Which biaxial strain in the (001) plane gives Cu3Rh (Cmmm) a Fermi velocity of 3.833 ×10⁵ m/s within 0.007 ×10⁵ m/s? Runs with PBE in Quantum ESPRESSO 7.5 answer this. Calculations can be run at -1.5, -0.75, 0, +0.75 and +1.5 % and at no other settings.

Starting at 0 %, the result is 3.769 ×10⁵ m/s.

Too low. One run does not show which way to go, so a second run at +1.5 %: 3.694 ×10⁵ m/s.

The last two runs, joined by a straight line, put the target near -1.28 %. At -1.5 %, the closest setting available: 3.838 ×10⁵ m/s.

That matches 3.833 ×10⁵ m/s within tolerance, and the search stops here, after three runs.